This part of the data set looks for a crystal among 15 point defects in crystals that contain zirconium whose change in volume per atom is −0.91 %, to within 0.09 %. Candidates are calculated one after the other with PBE+D3(BJ) in the unnamed plane-wave code.

The following table lists the candidates together with their distance to the site's neighbours, which earlier calculations had already provided.

```json
[
  {"candidate": "ZrHf3Se3S5", "crystal structure": "Cm", "defect": "Sc-doped, cell of 24 atoms", "mean distance to neighbours (Å)": 2.600},
  {"candidate": "ZrTiS4", "crystal structure": "P-3m1", "defect": "Ga-doped, cell of 24 atoms", "mean distance to neighbours (Å)": 2.470},
  {"candidate": "Zr2TiSnN4Cl4", "crystal structure": "Fmm2", "defect": "Ta-doped, cell of 36 atoms", "mean distance to neighbours (Å)": 2.025},
  {"candidate": "ZrTiSe2S2", "crystal structure": "P3m1", "defect": "Br-doped, cell of 36 atoms", "mean distance to neighbours (Å)": 2.787},
  {"candidate": "ZrSnSe2S2", "crystal structure": "P2/m", "defect": "As-doped, cell of 24 atoms", "mean distance to neighbours (Å)": 2.748},
  {"candidate": "ZrSnSe4", "crystal structure": "P-3m1", "defect": "25% In", "mean distance to neighbours (Å)": 2.768},
  {"candidate": "ZrHf2Te3Se3", "crystal structure": "P3m1", "defect": "Sn-doped, cell of 36 atoms", "mean distance to neighbours (Å)": 2.848},
  {"candidate": "Zr2Sn2Se5S3", "crystal structure": "Cm", "defect": "P-doped, cell of 24 atoms", "mean distance to neighbours (Å)": 2.598},
  {"candidate": "ZrSeS", "crystal structure": "C2/m", "defect": "Br-doped, cell of 36 atoms", "mean distance to neighbours (Å)": 2.815},
  {"candidate": "ZrSn2SeS5", "crystal structure": "P3m1", "defect": "As-doped, cell of 36 atoms", "mean distance to neighbours (Å)": 2.724},
  {"candidate": "Zr2Hf3Se10", "crystal structure": "P-3m1", "defect": "Te-doped, cell of 45 atoms", "mean distance to neighbours (Å)": 2.870},
  {"candidate": "ZrHf2Se6", "crystal structure": "C2/m", "defect": "Te-doped, cell of 54 atoms", "mean distance to neighbours (Å)": 2.866},
  {"candidate": "ZrHfS4", "crystal structure": "P-3m1", "defect": "Ti-doped, cell of 54 atoms", "mean distance to neighbours (Å)": 2.450},
  {"candidate": "Zr2TeSe2S", "crystal structure": "P3m1", "defect": "Bi-doped, cell of 48 atoms", "mean distance to neighbours (Å)": 3.265},
  {"candidate": "ZrVS4", "crystal structure": "P-6m2", "defect": "Cl-doped, +1% biaxial strain in the (0001) plane, cell of 24 atoms", "mean distance to neighbours (Å)": 2.637}
]
```

Since earlier results for point defects in crystals that contain zirconium show that those with a larger distance to the site's neighbours mostly also have a larger change in volume per atom, the distance to the site's neighbours served as a guide in choosing the next candidate. A first calculation, for Te-doped Zr2Hf3Se10, returns 0.75 %. Being above the target, this calls for a smaller distance to the site's neighbours. The next candidate is therefore Ti-doped ZrHfS4, whose distance to the site's neighbours of 2.450 Å leads to −0.89 %. With this the search ended, since this crystal meets the target of −0.91 %, after two runs in total.